Biaxial strain in the (001) plane as a means of setting the mean nearest-neighbour distance of FeCu6GeS8 (F-43m)

Calculations with PET-OMat-S, run in UPET, are used to locate the biaxial strain in the (001) plane at which the mean nearest-neighbour distance of FeCu6GeS8 (F-43m) comes to 2.233 Å, with a tolerance of 0.001 Å. Calculations are available at -2.4, -1.6, -0.8 and 0 % and at no other settings.

A first calculation is made at 0 % and returns 2.244 Å.

With the current result too high, the next step follows from the fact that stretching a crystal usually moves its atoms apart. That step is -1.6 %, and its value is 2.233 Å.

With this result inside the tolerance, the search stops here, having taken two runs.